Finding the pressure for a set lattice parameter a in Hf2N (rutile)

At which pressure does the lattice parameter a of Hf2N (rutile) come to 5.252 Å, within 0.006 Å? Calculations with r2SCAN in VASP answer this. Only the settings 0, 4, 8 and 16 GPa are available for this search.

The first run, at 0 GPa, gives 5.314 Å. The current value is too high. It is known that pressure usually shortens the lattice parameters. This points the search to 4 GPa, and the run there gives 5.280 Å. A linear estimate from the last two runs puts the target near 7.3 GPa. The run at 8 GPa, the closest setting available, gives 5.249 Å. The run at 8 GPa meets the target of 5.252 Å with 5.249 Å, after three runs in all.